### The thickness of a film with (100) faces at which BaHCl (P4/nmm) reaches a target electron affinity

To find where the electron affinity of BaHCl (P4/nmm) equals 1.356 eV within 0.020 eV, we vary the thickness of a film with (100) faces and calculate each setting with PBE in GPAW. We compute this quantity only at 4.4, 6.6, 8.8 and 11.1 Å.

At 4.4 Å, the calculation yields 1.681 eV. Because the first run sits at an extreme setting and its value exceeds the target, every remaining candidate lies on one side. The next run uses 8.8 Å and yields 1.294 eV.

We place the next run at 6.6 Å, between 4.4 Å and 8.8 Å, whose results bracket the target, and obtain 1.357 eV. The result meets the tolerance, and no further runs are needed.